This section finds the share of Zn replaced by Mg giving ZnO (rock salt) a lattice parameter a of 4.3327 Å, within 0.0040 Å, using MACE-MPA-0 calculations in MACE. The data set contains runs at 0, 25, 50, 75 and 100 % and at no other settings.

The first run, at 50 %, gives 4.3007 Å. Below target, direction unknown. Next run at 100 %: 4.2565 Å. A straight line through the last two runs reaches the target at about 14 %. The nearest available setting is 25 %, which gives 4.3201 Å. A linear estimate based on the last two runs gives 10 %. The closest available setting is 0 %. It yields 4.3344 Å. The result matches 4.3327 Å within the tolerance. The search ends after four runs.